Suppose we want the band gap of SiS2 (I-42d) to be 2.703 eV, within 0.020 eV. At which strain along [100] under uniaxial stress does this happen? We find out through calculations with PBEsol, run in VASP 6.6.1. Only -4.5, -3, -1.5 and 0 % are available as settings for the runs, and any answer must be chosen from among them.

To get started, we calculate at 0 % and obtain 2.907 eV. Since the first run sat at the edge of the available settings and its value was too high, all remaining candidates lie on one side. Of these, -3 % comes next, and it gives 2.733 eV.

The last step went in the right direction but not far enough, so we continue further to -4.5 %. This gives 2.653 eV. Here the search ends without a match. The settings -4.5 % and -3 % sit next to each other, and the target 2.703 eV falls between their results, but both miss it by more than the tolerance allows. The nearest is -3 %, which gives 2.733 eV, and drawing a straight line between the two results suggests the target would be met at about -3.6 %.